Finding the biaxial strain in the (001) plane at which SiGeN2O (Cc) has the wanted volume per atom

The question for SiGeN2O (Cc) is at which biaxial strain in the (001) plane its volume per atom reaches 13.352 Å³, within 0.020 Å³. We answer it with MACE-MPA-0 calculations in MACE 0.3.16. Only the settings 0, +0.5, +1 and +1.5 % are available for runs.

At 0 %, the starting point, the result is 13.224 Å³.

Our current value was too low. Physics helps here: stretching a crystal usually gives it more volume. That fixes the side of the next setting, +0.5 %, and the run there gave 13.339 Å³. That meets the target of 13.352 Å³ within the tolerance, which ends the search after two runs.